Among 15 crystals of space group P4/mmm that contain ruthenium, we want the one that reaches a density of states near the Fermi level of 0.808 states/eV per atom, within 0.030 states/eV per atom. We compute the density of states near the Fermi level with r2SCAN in VASP 6.6.1, one crystal after another.

We already know the mean atomic mass of every candidate, so we list it here:

| candidate | mean atomic mass (u) |
|---|---|
| Nb2AgRu | 99 |
| TaRu | 141 |
| Ti5Ru4W | 83 |
| NaLaRu2O6 | 46 |
| ZrRuPb2O6 | 70 |
| HfTaRu4Si4 | 88 |
| LiLaRu2O6 | 44 |
| Ta5RuW4 | 174 |
| KRu2BiO6 | 55 |
| Ti2TaRu4W | 108 |
| KLaRu2O6 | 48 |
| TiTa4Ru5 | 128 |
| NaRu2BiO6 | 53 |
| Ba2HfRuO6 | 65 |
| Ba2NbRuO6 | 56 |

We lean on a trend from earlier results. In crystals of space group P4/mmm that contain ruthenium, the ones with a higher mean atomic mass mostly show a higher density of states near the Fermi level, and that tells us where to look.

First up is ZrRuPb2O6. It comes out at 0.233 states/eV per atom. The result is below the target, so we go for a higher mean atomic mass. With TaRu, at 141 u, we get 0.922 states/eV per atom. Fitting a straight line to the last two results, we land at a mean atomic mass of roughly 129 u. Among those left, TiTa4Ru5 is closest with 128 u, and it gives 0.823 states/eV per atom. Here we find it: this is the crystal we are after.